## Search for a wanted density among crystals of three elements

We look for a crystal with a density of 9.849 g/cm³, within 0.200 g/cm³, among 9 crystals of three elements. Candidates are calculated one at a time with PBEsol, using VASP 6.6.1.

Below is a table of the candidates and their known mean atomic mass.

| candidate | structure | mean atomic mass (u) |
|---|---|---|
| AlCuIr | half-Heusler | 94 |
| SrMn2Sb2 | P-3m1 | 88 |
| HfNbC2 | P4/mmm | 74 |
| Li2ZrN2 | P-3m1 | 27 |
| SrAu2Ge2 | I4/mmm | 125 |
| Al2GaN3 | Cm | 28 |
| Zn2TeS | P6_3mc | 73 |
| ZnAlPd4 | Pmn2_1 | 86 |
| SmNiO3 | cubic perovskite | 51 |

Earlier results for crystals of three elements show that those with a higher mean atomic mass mostly have a higher density. This guides the choice of candidates.

1. We start with SrMn2Sb2, which gives 5.869 g/cm³.
2. Since the value is too low, the next choice is SrAu2Ge2, with a higher mean atomic mass of 125 u. The result is 9.925 g/cm³.

This is the crystal the search was looking for.